### Which of the crystals that contain gallium has the elastic constant C33 we want

Finding which of the 12 crystals that contain gallium has an elastic constant C33 of 145.14 GPa, within 3.00 GPa, meant calculating the candidates one after the other, which I did with PET-MAD-S 1.6 in UPET. The table below lists the formation energy of each candidate, taken from earlier calculations.

```
candidate    structure  formation energy (eV/atom)
Al3GaSb2As2       P3m1                     -0.3612
Al5GaAs6          P31m                     -0.5759
LuAlGa2S6           R3                     -1.1651
MgGaIn           I-4m2                      0.0843
GaInSb2           P3m1                     -0.2018
GaInBi2           P3m1                     -0.0305
Al3Ga2As4P       I-4m2                     -0.5652
GaIn6Sb2As5        R3m                     -0.3099
GaIn5Sb6          P3m1                     -0.2151
Al3Ga3Sb5As       P3m1                     -0.2717
ScAl2GaN4         P3m1                     -1.4130
Ga3In2Sb5          R3m                     -0.2161
```

Earlier results for crystals that contain gallium show that those with a higher formation energy mostly have a lower elastic constant C33, and I used this to guide the choice.

To begin with I took Al3Ga3Sb5As, which gave 116.66 GPa. Since the result was below the target, I moved to Al3GaSb2As2, with a lower formation energy of -0.3612 eV/atom, and got 128.33 GPa. Being too low, the result pointed to a crystal with a lower formation energy. That was Al3Ga2As4P, at -0.5652 eV/atom, with a result of 104.84 GPa. Contrary to the rule of thumb, Al3Ga2As4P took the value further from the target, which shows that the formation energy does not decide everything. The search went on nonetheless. Being too low, the result pointed to a crystal with a lower formation energy. That was Al5GaAs6, at -0.5759 eV/atom, with a result of 146.81 GPa. This is therefore the crystal the search was meant to find, reached after four runs.